Using PET-OMat-S in UPET 0.3.1, candidates among 16 crystals that contain nickel are calculated one by one until one has a density within 0.400 g/cm³ of 4.496 g/cm³.

Already available for every candidate is its mean atomic mass:

| candidate | mean atomic mass (u) |
|---|---|
| CoNi2Cu (F-43m) | 59.97 |
| Ni5Pd (C2/m) | 66.65 |
| FeCo5NiPt (Immm) | 75.54 |
| MnNi5Pd6 (P4/mmm) | 82.24 |
| MnNiGe (P6_3/mmc) | 62.09 |
| MnFe2Ni12Pd (R-3m) | 61.09 |
| Ti2NiMo (Heusler) | 62.59 |
| Fe4Ni3Pt (I4/mmm) | 74.32 |
| Fe2NiW2 (Cmmm) | 107.61 |
| Be3Ni (Cu3Au type) | 21.43 |
| NiRuSi2 (P4mm) | 53.98 |
| NiW (Pmm2) | 121.27 |
| NiS (zinc blende) | 45.38 |
| NiPd2PtGe4 (Pm) | 94.64 |
| Hf4Ni7Ge6 (Im-3m) | 91.80 |
| Ni3Cu3Si2 (Pmm2) | 52.86 |

Guide for the choice: in earlier results for crystals that contain nickel, the density is mostly higher where the mean atomic mass is higher. The search begins with CoNi2Cu, which gives 8.966 g/cm³. Since the value is too high, the search moves to a lower mean atomic mass. The choice is Be3Ni (21.43 u), which gives 4.223 g/cm³. Here the crystal meets the target of 4.496 g/cm³, and no further candidates need checking.